Among 12 crystals that contain germanium, one with a band gap of 0.6 eV ± 0.1 eV is to be found. HSE03 calculations in VASP are made for one candidate at a time. Prior to these calculations, the structures were relaxed with rev-vdW-DF2. Known values of mean atomic mass for all candidates are given in the following table.

| candidate | structure | mean atomic mass (u) |
|---|---|---|
| Ge2Sb2Te5 | P-3m1 | 114.1 |
| Sc2Ge2Te5 | P-3m1 | 97.0 |
| Ge3SnO4 | Pm | 50.1 |
| GeSnO2 | P4/nmm | 55.8 |
| Sc2Ge2Se5 | P-3m1 | 70.0 |
| Ge3TeSeS | P3m1 | 76.1 |
| GeBi4Te7 | P-3m1 | 150.1 |
| Ge3SnSe4 | Pm | 81.6 |
| Ge2SeS | Cc | 64.1 |
| GeS | Pnma | 52.3 |
| Sc2Ge2S5 | P-3m1 | 43.9 |
| GaGe2BiSe5 | P3m1 | 91.0 |

Previous calculations on crystals that contain germanium mostly show a smaller band gap for those with a higher mean atomic mass. The search was guided accordingly.

1. A first calculation for GaGe2BiSe5 yields 0.4 eV.
2. With the result below the target, Ge3TeSeS is calculated next, as its mean atomic mass of 76.1 u is lower. This yields 0.6 eV.

Since the result lies within the tolerance of the target, the search among the crystals is ended here, after two runs.